My aim was to find a crystal among 10 films that contain iron with a net spin moment per atom of 0.38 μB, allowing a deviation of 0.07 μB. Each candidate was calculated separately with WC in GPAW 26.7.0. Before these calculations, I had relaxed the crystal structures with PBE.

For each candidate, the density of states near the Fermi level is known from earlier calculations, as shown in the following table.

| candidate | crystal structure | film | DOS within 0.2 eV of the Fermi level (states/eV per atom) |
|---|---|---|---|
| FeNi(101) | – | 8 Å, Fe at the surface | 0.9 |
| Fe2O3(0001) | R-3c | 8.9 Å | 1.0 |
| Fe2TeSe(11-20) | P-6m2 | 8.0 Å | 1.5 |
| FeNi2Ru(101) | – | 8 Å, Ru at the surface | 1.2 |
| Mn2Fe3(001) | – | 7 Å, Mn at the surface | 1.0 |
| FeSb2(010) | Pnnm | 16.3 Å | 0.9 |
| Fe2Sb3As(010) | – | 13 Å, As at the surface | 0.7 |
| FeNiCu3(001) | – | 11 Å, Fe at the surface | 0.7 |
| Fe3Co2(001) | – | 7 Å, Co at the surface | 1.0 |
| Fe3Ni(111) | Cu3Au type | 8.3 Å | 1.2 |

I chose the next candidate based on earlier results for films that contain iron, where a higher density of states near the Fermi level usually comes with a larger net spin moment per atom. I started with Fe2TeSe(11-20), which gave 1.52 μB. This was too high, so I chose a crystal with a lower density of states near the Fermi level next: FeNi2Ru(101), whose density of states near the Fermi level is 1.2 states/eV per atom. It gave 1.09 μB. Since the result was above the target, I moved to a lower density of states near the Fermi level and tried Fe2O3(0001) (1.0 states/eV per atom), which gave 1.12 μB. The result for Fe2O3(0001) moved away from the target, against the rule of thumb, so the density of states near the Fermi level is clearly not all that matters. I continued the search anyway. Because the result was too high, I looked for a lower density of states near the Fermi level and chose Fe2Sb3As(010) at 0.7 states/eV per atom. I got 0.32 μB. I took this crystal as the answer, having made four runs.